Among 10 crystals that contain zirconium, which one reaches a transverse speed of sound of 3.540 km/s, within 0.040 km/s? We calculate the transverse speed of sound with MACE-MPA-0 in MACE, candidate by candidate.

The volume per atom of every candidate is known from earlier calculations. Here they are.

| candidate | structure | volume per atom (Å³) |
|---|---|---|
| ZrV3N4 | Pm-3m | 9.73 |
| ZrGeO4 | Pc | 11.04 |
| MgZrHfO5 | Amm2 | 13.82 |
| Zr2HfCN2 | P3m1 | 12.28 |
| Zr3HfTi2N6 | Amm2 | 11.41 |
| LuZrHf2 | P-6m2 | 24.08 |
| ZrTaSi2 | Pm | 16.38 |
| ZrNiSi2 | Pmc2_1 | 14.97 |
| Zr3Hf2O10 | I4/mmm | 11.22 |
| ZrNiGe2 | P4/nmm | 16.38 |

Among crystals that contain zirconium, a larger volume per atom mostly goes with a lower transverse speed of sound. Earlier results show this. It guides which candidate to try next.

1. The search begins with ZrV3N4, which gives 3.755 km/s.
2. The result is too high. ZrGeO4 has a larger volume per atom, namely 11.04 Å³. It comes out at 3.544 km/s.

This is the crystal we wanted. No further candidates are needed.